Which of the 8 crystals that contain carbon reaches a Fermi velocity of 4.95 ×10⁵ m/s, within 0.10 ×10⁵ m/s? The candidates are calculated in turn with LDA, using Quantum ESPRESSO 7.5. Before the present calculations, all structures were relaxed with r2SCAN.

The mean atomic mass is already known for each candidate and is listed below.

| candidate | mean atomic mass (u) |
|---|---|
| SnC (WC type) | 65.36 |
| ZrTaC2 (P4/mmm) | 74.05 |
| HfTiCN (R3m) | 63.09 |
| TiVCN (R3m) | 31.21 |
| Ti2AlC (R3m) | 33.68 |
| Si3C (P3m1) | 24.07 |
| TiTaC2 (P4/mmm) | 63.21 |
| Nb2AlC (R3m) | 56.20 |

Among crystals that contain carbon, a higher mean atomic mass has mostly been found together with a higher Fermi velocity in earlier results. The search makes use of this.

1. We begin with TiVCN, which gives 4.21 ×10⁵ m/s.
2. The result falls short of the target. The next candidate therefore has a higher mean atomic mass: Nb2AlC (56.20 u), which gives 4.85 ×10⁵ m/s.

The result falls within the tolerance, and the search among the crystals stops here after two runs.